Finding the strain along [010] under uniaxial stress that gives CdSnO3 (C2/m) a chosen uniaxial stress

This section looks for the strain along [010] under uniaxial stress at which the uniaxial stress of CdSnO3 (C2/m) comes to 1.7 GPa (to within 0.4 GPa). The calculations use MACE-MPA-0 in MACE. Calculations can be run only at the following settings: -2.4, -1.2, +1.2 and +2.4 %.

Starting at -1.2 %, we obtain -2.0 GPa.

So far the result is too low. Given that more stretching needs more tensile stress, the setting on the side indicated is +1.2 %, and it yields 1.8 GPa. That is close enough to the target to count, and the search ends here.